Target: minimum direct gap of Ba2ZrPbO6 (Fm-3m) equal to 2.575 eV (tolerance 0.020 eV). Varied: biaxial strain in the (001) plane. Method: PBE, GPAW 26.7.0. No runs are provided outside the set -3, -2, -1 and 0 %.

Starting value: 2.424 eV at −2 %.

Too low. To find the direction, the next run is made at −1 %, giving 2.274 eV.

The last two runs, joined by a straight line, give an estimate of −3.0 %. At −3 %, the nearest setting available, the result is 2.587 eV.

This is within the tolerance, and the search ends.